# The volume per atom of AlAs (wurtzite) as a function of biaxial strain in the (10-10) plane, and where it meets the target

The aim here is a volume per atom of 22.99 Å³ for AlAs (wurtzite), accurate to 0.05 Å³, and the setting to vary is the biaxial strain in the (10-10) plane. All runs use AM05 in SIESTA. We should keep in mind that runs can only be made at the following settings: -3, -2, -1 and 0 %.

We begin at 0 % and obtain 23.33 Å³.

The value so far is too high. Since stretching a crystal usually gives it more volume, the next setting should lie on the side this indicates, and so we take -2 %, which gives 22.71 Å³.

A linear estimate from the last two runs puts the target at roughly -1.1 %. The nearest setting is -1 %, which gives 23.01 Å³.

With 23.01 Å³ at -1 %, the target is met. In total we needed three runs.